Calculations with PET-OMAD-S in UPET were run one candidate at a time to find which of 13 crystals that contain palladium gives a transverse speed of sound of 2.940 km/s within 0.060 km/s.

Values of volume per atom for all candidates, taken from previous calculations, were as follows.

| candidate | structure | volume per atom (Å³) |
|---|---|---|
| LaPdPb2 | P4/mmm | 25.229 |
| ZrPd12Si3Ge2 | P-6 | 14.536 |
| PdPtSbAs | P3m1 | 18.961 |
| TiPd3 | Cu3Au type | 14.456 |
| Pd2SiGe | P2_1/c | 15.152 |
| PdPt2IrSi4 | Pm | 14.553 |
| LiSc3Pd4 | Im-3m | 16.471 |
| BaPdTe | I4_1md | 28.672 |
| Pd4Si3Ge | Pm | 14.847 |
| ScPd | CsCl type | 17.403 |
| HfAlPd2 | Heusler | 16.024 |
| AlPd | P2_13 | 14.244 |
| ZrPd4Si | P-6 | 15.190 |

The candidates were ordered using a trend found in earlier results for crystals that contain palladium: those with a larger volume per atom mostly had a lower transverse speed of sound. A first calculation for LiSc3Pd4 returned 2.000 km/s. The value was below the target. AlPd followed, with a smaller volume per atom of 14.244 Å³, and yielded 2.920 km/s. This crystal matched the requirement, and the search ended after two runs.